Search among crystals that contain manganese for a crystal with the wanted formation energy

Runs with PBEsol in SIESTA 5.4.2 are made on 16 crystals that contain manganese, one candidate at a time, to find one with a formation energy of −1.7516 eV/atom to within 0.0800 eV/atom.

The mean atomic mass is available for all the candidates, as follows.

\begin{tabular}{lr}
\hline
candidate & mean atomic mass (u) \\
\hline
SrMnCuAs2 (I-4m2) & 71.19 \\
MnNi3 (Cu3Au type) & 57.75 \\
MnFeSb2O6 (R3) & 45.03 \\
MnAl4FeMo6 (I4mm) & 66.20 \\
MnFeNi2 (Cmmm) & 57.04 \\
MnGa2FeF10 (C2/m) & 31.44 \\
Mn6ZnSnC2 (P4/mmm) & 53.77 \\
MnZnO2 (I4\_1/amd) & 38.08 \\
BaMnSb2 (I4/mmm) & 108.95 \\
MnFe2Ni2Pt3 (Cmmm) & 108.66 \\
ZrMn2Ru4Mo (R-3m) & 87.67 \\
Mn2GaB (Pmn2\_1) & 47.60 \\
MnNiSeS (R3m) & 56.17 \\
Na2VMn3O8 (R-3m) & 27.84 \\
MnGa4FeO8 (F-43m) & 36.98 \\
MnRuSn4 (I422) & 105.14 \\
\hline
\end{tabular}

Among crystals that contain manganese, a higher mean atomic mass has mostly gone with a higher formation energy in earlier results. The search uses this as a guide. First up is MnGa2FeF10, which gives −2.5112 eV/atom. Since that is too low, MnNiSeS is run next for its higher mean atomic mass (56.17 u). It gives −0.3554 eV/atom. By a linear estimate the target sits at a mean atomic mass of about 40.15 u, so the next candidate is MnZnO2, with 38.08 u, the nearest of those left. Result: −1.5278 eV/atom. On a straight line through the last two results, the target would lie at a mean atomic mass of roughly 34.63 u. Among the remaining candidates MnGa4FeO8 comes closest, with 36.98 u. It gives −1.7706 eV/atom. This crystal is the one sought, and the search ends.